## Target electron affinity among films with (010) faces that contain oxygen

Which of 10 films with (010) faces that contain oxygen has an electron affinity of 4.997 eV within 0.080 eV is determined by WC calculations in GPAW 26.7.0, one candidate at a time. The crystal structures were relaxed beforehand with r2SCAN. Earlier calculations provide the band gaps below for the candidates.

| candidate | crystal structure | film | band gap (eV) |
|---|---|---|---|
| PbSO3(010) | P2_1/m | 8.0 Å | 2.36 |
| SnSiO4(010) | P2_12_12 | 7.4 Å | 1.55 |
| Al2SiGeO7(010) | Cm | 11.8 Å | 2.98 |
| SiGeO4(010) | Cmmm | 6.1 Å | 2.63 |
| TiSiO4(010) | Pmc2_1 | 15.3 Å | 3.12 |
| HfO2(010) | Pca2_1 | 15.0 Å | 3.68 |
| TiGeO4(010) | Cmmm | 13.0 Å | 1.31 |
| ZrGeO4(010) | P2_1/c | 4.7 Å | 2.92 |
| Li5AlO4(010) | Pmmn | 9.6 Å | 3.27 |
| MgZnO2(010) | Pmc2_1 | 16.8 Å | 1.66 |

Among films with (010) faces that contain oxygen, a larger band gap has mostly gone with a smaller electron affinity in earlier results. The search uses this as a guide. We start with TiGeO4(010), which gives 6.433 eV. The value is above the target. A candidate with a larger band gap, PbSO3(010) at 2.36 eV, gives 3.286 eV. A straight line through the last two points meets the target at a band gap of about 1.79 eV, so MgZnO2(010) (1.66 eV) is next. It gives 3.389 eV. The value is below the target. A candidate with a smaller band gap, SnSiO4(010) at 1.55 eV, gives 5.294 eV. No untried candidate has a band gap between 1.55 eV and 1.66 eV, the interval that the results and the search rule give for a target of 4.997 eV. The search therefore stops here. The nearest value was 5.294 eV, for SnSiO4(010).